# Finding the share of Pb replaced by Sn that gives Pb3O4 (P4_2/mbc) a chosen volume per atom

We want to find the share of Pb replaced by Sn at which Pb3O4 (P4_2/mbc) has a volume per atom of 18.81 Å³, give or take 0.10 Å³. To get there we run r2SCAN calculations in the unnamed code. The settings we can run are 0, 16.7, 66.7, 75 and 100 %, and those are the only ones available to us.

We begin at 75 %, which gives 17.63 Å³. That is too low, and from one run we can't tell which way to go. So we try 100 % as well, which gives 16.74 Å³. That made things worse, which tells us to go the other way. At 66.7 % we get 17.94 Å³. The direction was right, the step was too small. So we continue to 0 % and get 18.77 Å³. This result is close enough to the target of 18.81 Å³, which ends the search.